I wanted to find the pressure at which Sr2CaF6 (Immm) had a lattice parameter c of 11.5399 Å, to within 0.0300 Å, and ran PBEsol calculations in the unnamed code to find it. I was limited to runs at 0, 5, 10 and 15 GPa, so no intermediate settings were tried.

The first run, at 0 GPa, gave 11.9501 Å.

Since pressure usually shortens the lattice parameters and the current value was too high, the next run went to 5 GPa. That run gave 11.7236 Å.

The last two runs, joined by a straight line, pointed to about 9.1 GPa. The closest setting I could use was 10 GPa, and it gave 11.5444 Å.

That was within the tolerance of the target, so the search stopped there.

For reference, these were all the runs, in the order they were done:

```
pressure (GPa)    c (Å)
0               11.9501
5               11.7236
10              11.5444
```